**Which biaxial strain in the (0001) plane gives the wanted strain normal to the plane for SrHgO2 (R-3m)**

Question: at which biaxial strain in the (0001) plane does the strain normal to the plane of SrHgO2 (R-3m) come to -0.37 %, within 0.08 %? I answer it with r2SCAN calculations in VASP. I can only run the calculation at -1.5, -0.75, +0.75 and +1.5 %.

The first run, at -0.75 %, gives 0.40 %. So far the result is too high. I know that a crystal that is stretched in a plane usually gets thinner across it. That points to +0.75 %, and there I got -0.38 %. That meets the target of -0.37 %, and I end the search.